Screening crystals of three elements by density

We calculate the density of 13 crystals of three elements one after the other with PBEsol in VASP, until a value lies within 0.3 g/cm³ of 3.0 g/cm³. Already available is the mean atomic mass of every candidate, as shown below.

```
candidate          mean atomic mass (u)
BaSrBi6 (P4/mmm)                 184.85
Zr2VN (P6_3/mmc)                  61.85
NaBiS2 (P4/mmm)                   74.02
Li4Sb3Br3 (Cm)                    63.28
ZnCd3Se4 (P-43m)                  89.81
GaInP2 (I-42d)                    61.62
Mg3Sb2P4 (P-43m)                  48.93
FeNiB2 (P2_1/c)                   34.04
Cd5Se2S3 (R3m)                    81.62
Al3AsP2 (P-4m2)                   36.30
Cd2SeS (Pmc2_1)                   83.96
TiInRh2 (Heusler)                 92.13
GaIn2As3 (P3m1)                   87.35
```

Earlier results for crystals of three elements show that those with a higher mean atomic mass mostly have a higher density. This guides the choice of candidates.

Candidate 1, GaInP2, yields 4.5 g/cm³. Above target, so the search moves to Al3AsP2, with a lower mean atomic mass (36.30 u), and obtains 2.8 g/cm³. This is the crystal the search was looking for.